Among 16 crystals of space group P4mm, the aim is to find one with a maximum zone-centre phonon frequency without LO shift of 260 cm⁻¹, within 20 cm⁻¹. The maximum zone-centre phonon frequency without LO shift is calculated with r2SCAN in the unnamed code, one candidate at a time.

For each candidate the mean atomic mass is known in advance, as listed below.

| candidate | mean atomic mass (u) |
|---|---|
| BaSrCu2S2F2 | 57 |
| PtRhIr2 | 171 |
| La2SbClF2 | 79 |
| HfAlCu2 | 83 |
| CsNbO3 | 55 |
| KNbO3 | 36 |
| La2AsClF2 | 71 |
| ZrTi2NbN4 | 42 |
| TiAlPt2 | 116 |
| RbNbO3 | 45 |
| TaAlCoRu | 92 |
| LiNbO3 | 30 |
| NaNbO3 | 33 |
| Mg2ZnHgSe4 | 79 |
| Mg2ZnHgO4 | 47 |
| PtRhMo2 | 122 |

In crystals of space group P4mm, the maximum zone-centre phonon frequency without LO shift and the mean atomic mass have mostly varied in opposite directions in earlier results. The search relies on this tendency when choosing candidates. First, Mg2ZnHgO4 is examined. Its maximum zone-centre phonon frequency without LO shift is 582 cm⁻¹. Since the result is too high, a candidate with a higher mean atomic mass is chosen. TaAlCoRu has a mean atomic mass of 92 u and gives 378 cm⁻¹. Drawing a straight line through the two latest results gives a mean atomic mass of roughly 118 u. Among those left, TiAlPt2 lies nearest, at 116 u. It yields 311 cm⁻¹. The last two results define a straight line that meets the target at a mean atomic mass near 134 u. The candidate PtRhMo2, with 122 u, comes closest. The calculation gives 272 cm⁻¹. This is the crystal that was looked for. No further candidate needs to be examined.